Calculations with PBEsol in GPAW 26.7.0 are used to find a suitable strain along a shortest lattice vector under uniaxial stress for VSnSe4 (single layer). The target is a net spin moment per atom of 0.00 μB. The tolerance is 0.01 μB. Calculations are restricted to the settings -2, -1, 0, +1 and +2 %.

The first run is at 0 %. It gives 0.09 μB. This value is too high. A single run does not show which direction lowers it. A second run is therefore made at +1 %. It gives 0.12 μB.

A straight line through the last two runs reaches the target at about −3.0 %. The nearest available setting is −2 %. The run at −2 % gives 0.00 μB. The result matches the target of 0.00 μB within the tolerance. No further runs are needed.